Calculations with PBEsol in Quantum ESPRESSO 7.5 were used to find the pressure at which CoMo2 (fluorite) has a Fermi velocity of 3.44 ×10⁵ m/s, within 0.01 ×10⁵ m/s. Calculations are restricted to the settings 0, 1.5, 3, 4.5 and 6 GPa, and no others can be run.

The search was started at 1.5 GPa, where 3.40 ×10⁵ m/s was obtained.

Too low a value was obtained, and one run does not show which way to go. A second run at 0 GPa gave 3.37 ×10⁵ m/s.

By a linear estimate through the last two runs, about 3.5 GPa would be needed. At 3 GPa, the nearest setting available, 3.43 ×10⁵ m/s was obtained.

With this result the target of 3.44 ×10⁵ m/s is reached within the tolerance, and the search was ended after three runs.